Which pressure brings the lattice parameter a of HgTe (rock salt) to 6.0590 Å, within 0.0060 Å, was established by successive r2SCAN calculations with GPAW. Only the settings 0, 1, 2, 3 and 4 GPa can be examined, as the runs are restricted to these values.

At 0 GPa, the initial run yields 6.0941 Å. Because pressure usually shortens the lattice parameters, a result that is too high points to the side of the range where 2 GPa lies, and the run at that setting gave 6.0247 Å. According to a linear estimate from the last two runs, the target lies near 1.0 GPa. At 1 GPa, the nearest setting available, the calculation yields 6.0577 Å. This lies within the tolerance, and the search ended there.